Finding the biaxial strain in the (001) plane that gives MnCoNi6 (C2/m) a desired volume per atom

Suppose we need the volume per atom of MnCoNi6 (C2/m) to be 11.333 Å³, within 0.010 Å³. Calculations with MACE-MPA-0 in MACE 0.3.16 tell us which biaxial strain in the (001) plane achieves this. Calculations are available only at the following settings: -1, -0.5, 0, +0.5 and +1 %.

At 0 %, the first run gives 11.210 Å³.

With the result too low, we can rely on a simple physical fact: stretching a crystal usually gives it more volume. The setting that this suggests next is +1 %, and it gives 11.333 Å³. The result at +1 %, 11.333 Å³, is close enough to 11.333 Å³, so we stop here after two runs.